Target: a change in volume per atom of 1.57 % ± 0.10 %, sought among 10 point defects in crystals that contain zirconium. Each candidate is a separate PBE+D3(BJ) calculation in VASP. The table below lists the distance to the site's neighbours of each candidate, taken from earlier calculations.

| candidate | crystal structure | defect | mean distance to neighbours (Å) |
|---|---|---|---|
| ZrHf2TeSe5 | P3m1 | Sb-doped, cell of 36 atoms | 2.9550 |
| ZrTiS4 | P-3m1 | Br-doped, cell of 24 atoms | 2.7464 |
| ZrTe2 | CdI2 type | 25% I, +1% biaxial strain in the (0001) plane | 2.9661 |
| ZrHf2Se4S2 | Cm | As-doped, cell of 27 atoms | 2.6658 |
| ZrHfSnS6 | P3m1 | La-doped, cell of 36 atoms | 2.7640 |
| ZrHf2Te3Se3 | Cm | 11.1% As | 2.6414 |
| Zr2Hf2Se5S3 | P3m1 | 6.67% Cl | 2.6894 |
| ZrSeS | P3m1 | I-doped, cell of 27 atoms | 2.9649 |
| ZrMoTeS3 | P3m1 | Hf-doped, cell of 24 atoms | 2.4436 |
| ZrTiSe4 | P2/m | 6.25% Bi, −1.5% biaxial strain in the (100) plane | 3.0036 |

Among point defects in crystals that contain zirconium, a larger distance to the site's neighbours has mostly gone with a larger change in volume per atom in earlier results. The search used this as a guide. First candidate: ZrTe2 with 25% I, 2.52 %. Too high. Moving to a smaller distance to the site's neighbours, the search takes La-doped ZrHfSnS6, at 2.7640 Å, which returns 1.23 %. The value is below the target, so Sb-doped ZrHf2TeSe5 is chosen for its larger distance to the site's neighbours of 2.9550 Å. Its result is -0.73 %. Against expectation, Sb-doped ZrHf2TeSe5 took the result away from the target. Clearly more than distance to the site's neighbours is involved. The search proceeds with the remaining candidates. To bring the value up, a candidate with a larger distance to the site's neighbours is needed. I-doped ZrSeS, whose distance to the site's neighbours is 2.9649 Å, gives 1.50 %. The result lies within the tolerance, which makes this the crystal being looked for.